Target minimum direct gap in crystals of space group Cm

Which of 10 crystals of space group Cm has a minimum direct gap of 0.88 eV, within 0.09 eV? The minimum direct gap is calculated with r2SCAN in GPAW, one candidate at a time.

Already available is the mean atomic mass of every candidate, as shown below.

```json
[
  {"candidate": "MgTiO3", "mean atomic mass (u)": 24.0},
  {"candidate": "Si4GeC5", "mean atomic mass (u)": 24.5},
  {"candidate": "Zn3CdTeSeS2", "mean atomic mass (u)": 72.4},
  {"candidate": "MgGeO3", "mean atomic mass (u)": 29.0},
  {"candidate": "ZrSnPb2O6", "mean atomic mass (u)": 72.0},
  {"candidate": "Rb2Au2I5Cl", "mean atomic mass (u)": 123.5},
  {"candidate": "Mg3Zn3Cd2O8", "mean atomic mass (u)": 38.9},
  {"candidate": "Y3AlN4", "mean atomic mass (u)": 43.7},
  {"candidate": "Y2SiGeO7", "mean atomic mass (u)": 35.5},
  {"candidate": "ZnBeHgTe3", "mean atomic mass (u)": 109.6}
]
```

Within crystals of space group Cm, earlier results link a higher mean atomic mass to a smaller minimum direct gap in most cases. Candidates are chosen with this in mind.

Candidate 1, Y3AlN4, yields 2.26 eV. That is too high, so a crystal with a higher mean atomic mass comes next: Zn3CdTeSeS2, with a mean atomic mass of 72.4 u. It gives 0.91 eV. This crystal meets the target of 0.88 eV, and the search stops here.